Calculations with PBE in VASP are performed on one candidate at a time to find which of 12 crystals of space group Pm has a mean nearest-neighbour distance of 2.59 Å, within 0.02 Å.

Each candidate's mean atomic mass, already known, is given in the table below.

| candidate | mean atomic mass (u) |
|---|---|
| Ti3NbSi4 | 43.61 |
| Mg3Zn4CdS8 | 43.96 |
| In6SbAs4P | 95.11 |
| ZrHfRe2Si2 | 116.38 |
| LaYSc2O6 | 41.37 |
| Au3Pd3Sn2 | 143.45 |
| Na2BiH2I | 63.98 |
| Ti4Ni4PtSiGe2 | 66.22 |
| MnCoBi2Sb2 | 129.23 |
| TaBiP2O10 | 43.70 |
| Zr4CoPt3Si4 | 93.45 |
| In8Sb5As3 | 109.51 |

For crystals of space group Pm, it is known from earlier results that the mean nearest-neighbour distance is mostly larger where the mean atomic mass is higher. This relation served as a guide in the search.

For TaBiP2O10, the first crystal calculated, the mean nearest-neighbour distance comes out as 1.72 Å. The result lies below the target. Accordingly, MnCoBi2Sb2, whose mean atomic mass of 129.23 u is higher, is calculated next and gives 2.60 Å. This crystal meets the target within the tolerance and is thus the one being looked for.